**Controlling the maximum zone-centre phonon frequency without LO shift of CuPt (R-3m) through the biaxial strain in the (0001) plane**

To locate the biaxial strain in the (0001) plane giving a maximum zone-centre phonon frequency without LO shift of 173 cm⁻¹ (within 1 cm⁻¹) for CuPt (R-3m), a series of MEAM calculations was run in LAMMPS. The grid of settings comprised 0, +1, +2 and +3 % only.

The first run, at 0 %, gave 170 cm⁻¹.

The starting run was made at the end of the available range, and its value was too low. Only settings on one side were left, and +1 % was tried next. It gave 173 cm⁻¹.

The result met the target of 173 cm⁻¹ within the tolerance, so no further runs were made.